Tuning the volume per atom of ScVMo2 (P2/m) through the biaxial strain in the (010) plane

The aim of this part of the work was to locate the biaxial strain in the (010) plane for which the volume per atom of ScVMo2 (P2/m) equals 16.78 Å³ within a tolerance of 0.03 Å³. The calculations were carried out with revPBE in SIESTA. Since runs are possible only at -1.5, 0, +1.5 and +3 %, the answer is restricted to these values.

The first calculation, at −1.5 %, gives 16.38 Å³.

It is known that stretching a crystal usually gives it more volume. As the current result was too low, this pointed to +1.5 % as the next setting, and the run there gave 16.78 Å³.

This is close enough to the target of 16.78 Å³ to fall within the tolerance, which ended the search.